# Finding a crystal with a given maximum zone-centre phonon frequency without LO shift among crystals that contain chlorine

Which of 10 crystals that contain chlorine has a maximum zone-centre phonon frequency without LO shift of 202.31 cm⁻¹, within 8.00 cm⁻¹? We calculate the maximum zone-centre phonon frequency without LO shift one candidate at a time with MACE-MPA-0 in MACE 0.3.16.

Each candidate's mean atomic mass is known beforehand and given below.

```
candidate,mean atomic mass (u)
GaAgAsCl (I2_12_12_1),72.0
Y2PCl3 (P4/mmm),52.5
GaCdS2Cl (P2/m),56.3
Ag3BrCl2 (P-6m2),79.1
CsRbCl2 (P-3m1),72.3
K2LiLuCl6 (R-3m),47.3
CsPbI2Cl (P4/mmm),125.9
LiAgBrCl (P4/mmm),57.5
Rb2MnAuCl6 (P-3m1),63.6
Sc2PCl3 (P4/mmm),37.9
```

For crystals that contain chlorine, earlier results mostly pair a higher mean atomic mass with a lower maximum zone-centre phonon frequency without LO shift. Candidates are picked with this in mind.

First up is CsPbI2Cl: 96.05 cm⁻¹. The value lies below the target. Next is Ag3BrCl2, whose mean atomic mass of 79.1 u is lower, and it gives 201.60 cm⁻¹. With 201.60 cm⁻¹, Ag3BrCl2 reaches the target of 202.31 cm⁻¹. This took two runs.